Which value of the strain along [001] under uniaxial stress brings NbCrS4 (Cmmm) to the wanted mean nearest-neighbour distance

I wanted to find the strain along [001] under uniaxial stress at which NbCrS4 (Cmmm) has a mean nearest-neighbour distance of 2.326 Å (tolerance 0.001 Å), so I ran GPAW with PBEsol at several settings. Of all the settings, only -2, -1, 0, +1 and +2 % are open to me for runs.

I started at 0 % and got 2.328 Å. The value so far was too high. Since stretching a crystal usually moves its atoms apart, I knew which side to go to, and the next run at -2 % gave 2.319 Å. With -2 % and 0 % on either side of the target, the next run was at -1 %. It gave 2.323 Å. I could not find a setting within the tolerance. The target, 2.326 Å, lies between what I got for -1 % and for 0 %, which are next to each other in the list. 0 % is closer, with 2.328 Å, and linear interpolation suggests the target would be reached near -0.4 %.